Pressure and the band gap of NbBr2Cl2 (Cm)

Goal: find the pressure at which the band gap of NbBr2Cl2 (Cm) reaches 0.809 eV, within 0.010 eV. Calculations with PBE+D3(BJ) in VASP are used to answer this. We can run at 0, 1.5, 3 and 6 GPa, with nothing in between.

A first run is made at 0 GPa and gives 0.873 eV.

With the starting run at the edge of the range and its value too high, all remaining candidates lie on one side. Result for 3 GPa: 0.755 eV.

From the last two runs, a linear estimate gives roughly 1.6 GPa. The closest setting that can be run is 1.5 GPa, and it yields 0.806 eV.

This meets the tolerance. Search finished.